The target was a formation energy of −0.6040 eV/atom, within 0.1000 eV/atom, among 13 crystals that contain calcium. Calculations used PBEsol in Quantum ESPRESSO 7.5, one candidate at a time. The volume per atom of each candidate was known from earlier calculations and is listed below.

```
candidate               volume per atom (Å³)
SrCaCu2O4 (P4/mmm)                    12.192
CaZrCu2S4 (Pc)                        17.108
Ca3SbN (Pm-3m)                        22.163
CaAlCd (P-62m)                        23.199
Ca2ScRuO6 (Fm-3m)                     12.093
Ca2TiSnO6 (Fm-3m)                     12.162
Ca2Ge (P6_3/mmc)                      25.592
Ba2SrCaZr4O12 (I4/mmm)                14.286
BaCaZr2O6 (Imm2)                      13.780
Ca3HfTiO7 (I4mm)                      12.897
Ca2TaBiO6 (P2_1/c)                    13.690
CaGeBN (P4/nmm)                       13.781
CaHfO2F2 (R3m)                        12.054
```

The choice of candidates followed a trend seen in earlier results for crystals that contain calcium: where the volume per atom was larger, the formation energy was mostly higher as well.

1. First, Ca3SbN was calculated. Its formation energy came out as −1.1902 eV/atom.
2. Too low. A larger volume per atom was sought, and Ca2Ge, at 25.592 Å³, gave −0.6064 eV/atom.

This crystal met the target, so the search stopped here.